The question is which thickness of a film with (101) faces brings the mean nearest-neighbour distance of TiAu4 (I4/m) to 2.7962 Å within 0.0040 Å. I calculate this with EAM in LAMMPS 22 Jul 2025. I could only run the calculations at 6.7, 10.1, 13.5 and 16.9 Å.

The first run, at 16.9 Å, gives 2.8154 Å. At the extreme setting used first, the computed value is too high. The remaining settings lie on a single side, and 10.1 Å is taken next. It gives 2.7658 Å. Since the target falls between the runs at 10.1 Å and 16.9 Å, I run next at 13.5 Å in between and get 2.7942 Å. This falls within the tolerance, so I ended the search.